Which of 12 crystals that contain gallium has a band gap of 2.280 eV, within 0.200 eV? Candidates are calculated one after another with HSE06@PBE in GPAW. Relaxed structures served as input, obtained beforehand with r2SCAN. For every candidate the mean atomic mass is already available:

| candidate | mean atomic mass (u) |
|---|---|
| SrCaTaGaO6 (I-4) | 47 |
| Al6GaAs6N (Cm) | 50 |
| MgZnGa4O8 (F-43m) | 35 |
| AlGaInP3 (P3m1) | 51 |
| Ga2InAs3 (Cmc2_1) | 80 |
| MgAlGaO4 (Imma) | 26 |
| Ga2InN3 (I-4m2) | 49 |
| AlGa2P3 (I-4m2) | 43 |
| KGaSe2 (I-42d) | 67 |
| Ga4CO4 (Cmc2_1) | 39 |
| LuAlGa2S6 (R3) | 53 |
| GaInO3 (R3m) | 47 |

In earlier results for crystals that contain gallium, crystals whose mean atomic mass is higher mostly had a smaller band gap. The search follows this rule within the family.

1. For Ga2InN3, the first candidate, the calculation gives 1.762 eV.
2. The value is below the target. A candidate with a lower mean atomic mass, AlGa2P3 at 43 u, gives 2.280 eV.

Here the crystal that was looked for is found, and no further candidates are needed.